Strain along [0001] under uniaxial stress required for a target Fermi velocity in HfCuN2 (P3m1)

This search looks for the strain along [0001] under uniaxial stress that gives HfCuN2 (P3m1) a Fermi velocity of 2.48 ×10⁵ m/s, with a tolerance of 0.01 ×10⁵ m/s. All runs use PBE in Quantum ESPRESSO. Runs are available only at -4.5, -3, -1.5 and 0 %.

The first run, at 0 %, gives 2.43 ×10⁵ m/s.

An end-of-range setting was used first. Its value was too low, and only one direction was left open. The next run, at -1.5 %, gave 2.46 ×10⁵ m/s.

A linear estimate points to roughly -2.5 %, so the next run is at the nearest setting, -3 %. It gives 2.48 ×10⁵ m/s.

This lies within the tolerance of the target, so the search ends.